The aim is to find the number of layers at which the band gap of As2Se3 (C2/m) reaches 0.637 eV, to within 0.007 eV. This is answered with PBE+D3(BJ) calculations in the unnamed plane-wave code. Only the settings 1, 2, 3 and 4 layers are available for these runs.

Starting at 2 layers yields 0.774 eV.

Too high so far. A second run, needed to establish the direction, is made at 3 layers and returns 0.688 eV.

The change was in the right direction but too small. A run further along, at 4 layers, gives 0.633 eV.

That lies within tolerance of the target of 0.637 eV, and the search stops after three runs.